**Films that contain nitrogen screened by ionisation energy**

Of 11 films that contain nitrogen, one with an ionisation energy of 5.09 eV, within 0.08 eV, is sought. Each candidate is calculated in turn with PBE in Quantum ESPRESSO 7.5. The band gap of each candidate is known from earlier calculations:

```json
[
  {"candidate": "Sc3In2N5(110)", "crystal structure": "I4/mmm", "film": "6.9 Å", "band gap (eV)": 0.67},
  {"candidate": "Ga2PN(11-20)", "crystal structure": "–", "film": "8 Å, N at the surface", "band gap (eV)": 0.85},
  {"candidate": "AlGaAsN(11-20)", "crystal structure": "P3m1", "film": "5.4 Å", "band gap (eV)": 0.49},
  {"candidate": "Al2GaAsN2(100)", "crystal structure": "P2_1", "film": "15.5 Å", "band gap (eV)": 1.61},
  {"candidate": "Hf2SN2(11-20)", "crystal structure": "P6_3/mmc", "film": "7.2 Å", "band gap (eV)": 1.86},
  {"candidate": "Si15Sb2N18(0001)", "crystal structure": "–", "film": "7 Å, Sb at the surface", "band gap (eV)": 1.49},
  {"candidate": "Sc3Al2BN6(11-20)", "crystal structure": "–", "film": "9 Å, B at the surface", "band gap (eV)": 0.82},
  {"candidate": "Sc2InN3(001)", "crystal structure": "Immm", "film": "14.5 Å", "band gap (eV)": 0.40},
  {"candidate": "Al2GaInN4(010)", "crystal structure": "Cm", "film": "6.5 Å", "band gap (eV)": 1.58},
  {"candidate": "Al3GaIn2N6(10-10)", "crystal structure": "P31m", "film": "4.9 Å", "band gap (eV)": 0.74},
  {"candidate": "ScN(001)", "crystal structure": "rock salt", "film": "6.8 Å", "band gap (eV)": 0.19}
]
```

Earlier results for films that contain nitrogen show that those with a larger band gap mostly have a higher ionisation energy. This guides the choice among the candidates.

For Al3GaIn2N6(10-10), the first candidate, the ionisation energy is 4.95 eV. Too low, so a crystal with a larger band gap is next: Sc3Al2BN6(11-20), with band gap 0.82 eV. It gives 3.66 eV. Against the rule of thumb, Sc3Al2BN6(11-20) moved the result away from the target. Band gap alone does not decide, and the search goes on. Since the last result is too low, the next candidate has a larger band gap: Al2GaAsN2(100), at 1.61 eV, giving 5.42 eV. The last two results, joined by a straight line, place the target near a band gap of 1.46 eV. Si15Sb2N18(0001), with 1.49 eV, comes nearest and gives 5.21 eV. Too high. Next candidate, smaller in band gap: Ga2PN(11-20) (0.85 eV), with 5.09 eV. The target is 5.09 eV, and this crystal meets it. Total: five runs.